Among 8 crystals that contain tellurium, one with a density of states near the Fermi level of 0.457 states/eV per atom to within 0.009 states/eV per atom is sought. Candidates are calculated one after another, using PBEsol+D3(BJ) in GPAW. Before these calculations, all structures were relaxed with r2SCAN.

The table below gives the known mean atomic mass of every candidate.

| candidate | structure | mean atomic mass (u) |
|---|---|---|
| LiGaTe2 | P3m1 | 83 |
| AgSbTe2 | R-3m | 121 |
| GaIn2Te2Se | Immm | 106 |
| BiSbTe3 | Immm | 143 |
| Cu2HgSnTeSeS2 | Cm | 90 |
| CdAu2GeTe4 | Amm2 | 136 |
| Cd2TeSe | P4/nmm | 108 |
| GaIn3Te4 | Pmmm | 116 |

Within crystals that contain tellurium, earlier results associate a higher mean atomic mass mostly with a higher density of states near the Fermi level, which guides the choice. Starting with Cu2HgSnTeSeS2, the calculated density of states near the Fermi level is 0.077 states/eV per atom. This is below the target, so a crystal with a higher mean atomic mass is taken next: CdAu2GeTe4, with a mean atomic mass of 136 u. It gives 0.452 states/eV per atom. The result agrees with the target of 0.457 states/eV per atom within the tolerance, and this crystal is therefore the one that was sought.